Among 9 crystals of four elements, one with a longitudinal speed of sound of 5.583 km/s, within 0.100 km/s, is sought. Each candidate gets a separate MACE-MPA-0 calculation in MACE. For each candidate, the volume per atom from earlier calculations is as follows:

```json
[
  {"candidate": "Al3Ga4InO12", "structure": "P-3m1", "volume per atom (Å³)": 10.555},
  {"candidate": "Mg2GaIn3O8", "structure": "R-3m", "volume per atom (Å³)": 12.568},
  {"candidate": "Al8Co3Ni2Cu3", "structure": "Pmm2", "volume per atom (Å³)": 12.206},
  {"candidate": "Mg2SnPBr3", "structure": "P4/mmm", "volume per atom (Å³)": 26.163},
  {"candidate": "TaCoSi2Ge2", "structure": "R3m", "volume per atom (Å³)": 15.524},
  {"candidate": "ZrHfNb2O8", "structure": "P2", "volume per atom (Å³)": 12.515},
  {"candidate": "CdPb3Te2Se2", "structure": "P2_1/m", "volume per atom (Å³)": 31.094},
  {"candidate": "Ca2LaIrO6", "structure": "R-3", "volume per atom (Å³)": 14.367},
  {"candidate": "Ba2ZrPbO6", "structure": "Fm-3m", "volume per atom (Å³)": 15.909}
]
```

Within crystals of four elements, earlier results indicate that the longitudinal speed of sound is mostly lower where the volume per atom is larger. This guides which candidate comes next. The first candidate is TaCoSi2Ge2, with a longitudinal speed of sound of 5.250 km/s. The value falls short of the target, which points to a smaller volume per atom. Ca2LaIrO6, with 14.367 Å³, gives 5.551 km/s. This crystal is the one sought, and the search ends.